## Which strain along [1-100] under uniaxial stress gives Ti (P6/mmm) the wanted volume per atom

Using PBEsol in the unnamed plane-wave code, I searched for the strain along [1-100] under uniaxial stress at which Ti (P6/mmm) has a volume per atom of 16.508 Å³, to within 0.008 Å³. The available runs cover -1, -0.5, 0, +0.5 and +1 % and nothing in between.

My first calculation is at 0 %. It gives 16.471 Å³.

At this point the value was too low, and it is known that stretching a crystal usually gives it more volume. Following that, I tried +1 %, which gave 16.549 Å³.

From a straight line through the last two runs I expect the target near +0.47 %, so I go to +0.5 %, the closest available. The result is 16.510 Å³.

That is within the tolerance, so I ended the search here after three runs.